Find, among 13 crystals of space group P4mm, one with a maximum zone-centre phonon frequency without LO shift of 627 cm⁻¹ within 20 cm⁻¹. Each candidate is calculated in turn with PBEsol in the unnamed plane-wave code. Start from mean nearest-neighbour distance, known for each candidate from earlier calculations.

```
candidate   mean nearest-neighbour distance (Å)
LiNbO3                                     1.92
ScTaMnCo                                   2.61
HfTaNb2N4                                  2.19
Th2BiIO2                                   2.69
Al3CuPtRh                                  2.58
NiCu2Ag                                    2.50
TiNbAlW                                    2.74
TiCuAgW                                    2.69
TaAlCoPt                                   2.53
Al3NiRhIr                                  2.53
Ti2V2SiGe                                  2.54
Ni2Ru2SiGe                                 2.35
CoCu2Mo                                    2.49
```

Guide: in earlier results for crystals of space group P4mm, the maximum zone-centre phonon frequency without LO shift is mostly lower where the mean nearest-neighbour distance is larger.

Calculating TaAlCoPt first yields a maximum zone-centre phonon frequency without LO shift of 354 cm⁻¹.

The result is below the target, so we move to a smaller mean nearest-neighbour distance and take HfTaNb2N4, at 2.19 Å. Result: 587 cm⁻¹.

To bring the value up, we choose a smaller mean nearest-neighbour distance. LiNbO3 has 1.92 Å and gives 747 cm⁻¹.

The results so far and the rule guiding the search place the mean nearest-neighbour distance of the wanted crystal between 1.92 Å and 2.19 Å. No untried candidate lies in this range, so the search ends without a match. The closest result was that of HfTaNb2N4, at 587 cm⁻¹.